Tuning the density of LaYGa2O6 (P4/mmm) by pressure

Search for the pressure that brings the density of LaYGa2O6 (P4/mmm) to 6.60 g/cm³, within 0.01 g/cm³. The values are calculated with PET-OMat-S in UPET. Only the following settings are available: 0, 2, 4 and 6 GPa.

At 4 GPa, the first run gives 6.75 g/cm³.

Because pressure raises the density and the current value is too high, the next setting to try is 0 GPa. This yields 6.60 g/cm³. That meets the tolerance, and the search stops after two runs.